**Screening crystals of three elements for a given minimum direct gap**

Which of 11 crystals of three elements has a minimum direct gap of 0.82 eV, within 0.10 eV? The minimum direct gap is calculated with LDA in the unnamed code, one candidate at a time. Structural relaxation was done in advance, with PBE.

Candidates, with their mean atomic mass as already known:

```json
[
  {"candidate": "AlIn2P3", "structure": "P3m1", "mean atomic mass (u)": 58},
  {"candidate": "LiNO3", "structure": "R-3c", "mean atomic mass (u)": 14},
  {"candidate": "Ga3As2P", "structure": "Imm2", "mean atomic mass (u)": 65},
  {"candidate": "Ti3Se2O4", "structure": "C2", "mean atomic mass (u)": 41},
  {"candidate": "AlIn2N3", "structure": "P3m1", "mean atomic mass (u)": 50},
  {"candidate": "ZrSi3C4", "structure": "P3m1", "mean atomic mass (u)": 28},
  {"candidate": "ZnSnO3", "structure": "R3c", "mean atomic mass (u)": 46},
  {"candidate": "NaNO3", "structure": "R-3c", "mean atomic mass (u)": 17},
  {"candidate": "HfSi3C4", "structure": "P3m1", "mean atomic mass (u)": 39},
  {"candidate": "AgNO3", "structure": "R-3c", "mean atomic mass (u)": 34},
  {"candidate": "TiSi3C4", "structure": "P3m1", "mean atomic mass (u)": 23}
]
```

The search is guided by earlier results for crystals of three elements, in which a higher mean atomic mass mostly came with a smaller minimum direct gap.

The search starts with NaNO3, which gives 3.15 eV. Too high. A crystal with a higher mean atomic mass is chosen, AlIn2P3 (58 u), and gives 0.80 eV. This crystal is the one sought, and the search stops after two runs.